The lattice parameter c of TaSbO5 (I4mm) as a function of pressure

The goal is a lattice parameter c of 9.4155 Å for TaSbO5 (I4mm), within 0.0300 Å. We vary the pressure and calculate with MACE-MPA-0 in MACE 0.3.16. Calculations are available only at 0, 3, 6 and 12 GPa.

Run one uses 6 GPa and gives 9.0409 Å. Because pressure usually shortens the lattice parameters, a result that is too low points to 0 GPa. That setting gives 9.3951 Å. The target is reached within the tolerance. In total, two runs were made.